The task: find, among 13 crystals that contain cadmium, a crystal whose formation energy equals −0.543 eV/atom to within 0.050 eV/atom. PBE calculations in GPAW handle one candidate at a time.

Earlier calculations give the mean nearest-neighbour distance of each candidate, as the following table lists.

\begin{tabular}{lrr}
\hline
candidate & structure & mean nearest-neighbour distance (Å) \\
\hline
Cd2BiCl & P-6m2 & 2.92 \\
BaCdSbF & P4/nmm & 2.83 \\
MgCdSe2O8 & C2/m & 1.75 \\
ScCd3Ag4 & Im-3m & 2.94 \\
LiY3Cd2Pd2 & R-3m & 2.90 \\
MnCd2SeS2 & P3m1 & 2.53 \\
Cd8Te3Se5 & Cm & 2.71 \\
AlTlCdTe4 & I-4 & 2.73 \\
CdCu2SnO4 & C2/m & 1.94 \\
Zn6BeCdS8 & P-42m & 2.30 \\
Rb3KCd4Cl12 & Im-3m & 2.85 \\
CdNiO2 & R-3m & 2.19 \\
Cd2Pt & antifluorite & 2.79 \\
\hline
\end{tabular}

Earlier results on crystals that contain cadmium guide the search. In that group, crystals whose mean nearest-neighbour distance is larger mostly have a higher formation energy.

A first calculation for MgCdSe2O8 yields −1.111 eV/atom.

The value lies below the target, so the next candidate has a larger mean nearest-neighbour distance: CdNiO2 at 2.19 Å, giving −0.716 eV/atom.

Fitting a straight line to the last two results places the target at a mean nearest-neighbour distance of about 2.38 Å. Zn6BeCdS8, at 2.30 Å, is the closest of those left, and its result is −0.817 eV/atom.

This result for Zn6BeCdS8 departs from the target despite its mean nearest-neighbour distance, so the rule of thumb has limits. The search goes on. We need a larger mean nearest-neighbour distance and take MnCd2SeS2, with 2.53 Å. It returns −0.568 eV/atom.

This meets the target −0.543 eV/atom, so this crystal is the one we look for. The search ends after four runs.